Among 10 films with (001) faces, we search for one with a surface energy of 1.102 J/m² within 0.040 J/m². Candidates are computed one by one using rigid-ion Morse in LAMMPS 22 Jul 2025. Earlier calculations give the mean nearest-neighbour distance of each candidate, as listed below.

| candidate | crystal structure | film | mean nearest-neighbour distance (Å) |
|---|---|---|---|
| TiO2(001) | rutile | 7.4 Å | 1.8482 |
| Sr2TiO4(001) | I4/mmm | 6.3 Å | 2.1827 |
| MgTi2O5(001) | Cmcm | 15.2 Å | 1.8561 |
| NiO(001) | rock salt | 6.3 Å | 2.0880 |
| Mg4Zn3O7(001) | C2/m | 13.4 Å | 2.0454 |
| ZnSn2O5(001) | Cmcm | 5.1 Å | 1.9362 |
| TiGeO4(001) | P2_1/c | 7.4 Å | 1.8450 |
| MgO(001) | rock salt | 12.5 Å | 2.1165 |
| ZrTiO4(001) | I4_1/a | 5.2 Å | 1.8655 |
| MgSn2O5(001) | Cmcm | 15.3 Å | 1.9718 |

Earlier results for films with (001) faces indicate that those with a larger mean nearest-neighbour distance mostly have a lower surface energy, which is used to guide the search.

The first candidate, MgSn2O5(001), gives a surface energy of 1.996 J/m².

A larger mean nearest-neighbour distance is needed, and Sr2TiO4(001) (2.1827 Å) is calculated next, returning 0.679 J/m².

Following a straight line through the last two results points to a mean nearest-neighbour distance of roughly 2.1150 Å. The nearest candidate, MgO(001) with 2.1165 Å, gives 1.109 J/m².

Since this agrees with the target of 1.102 J/m², the search ends with this crystal.